Question: which of the 9 crystals that contain iridium has a density of 7.9 g/cm³, within 0.4 g/cm³? The density is calculated with r2SCAN in VASP 6.6.1, one candidate at a time.

Candidates and their known mean atomic mass:

```json
[
  {"candidate": "Ir2P (antifluorite)", "mean atomic mass (u)": 138.47},
  {"candidate": "AlIr (CsCl type)", "mean atomic mass (u)": 109.60},
  {"candidate": "Al3Ir (Cu3Au type)", "mean atomic mass (u)": 68.29},
  {"candidate": "KIr (P6/mmm)", "mean atomic mass (u)": 115.66},
  {"candidate": "CaIrSi3 (I4mm)", "mean atomic mass (u)": 63.31},
  {"candidate": "RhIr2B2 (I4/mmm)", "mean atomic mass (u)": 101.79},
  {"candidate": "IrO (zinc blende)", "mean atomic mass (u)": 104.11},
  {"candidate": "Ir2SiB2 (I4/mmm)", "mean atomic mass (u)": 86.83},
  {"candidate": "CoIr (WC type)", "mean atomic mass (u)": 125.58}
]
```

Earlier results for crystals that contain iridium show that those with a higher mean atomic mass mostly have a higher density. This guides the choice among the candidates.

First candidate: CoIr, with a density of 16.1 g/cm³. Since the last result is too high, the next candidate has a lower mean atomic mass: Al3Ir, at 68.29 u, giving 8.0 g/cm³. The target is 7.9 g/cm³, and this crystal meets it. Total: two runs.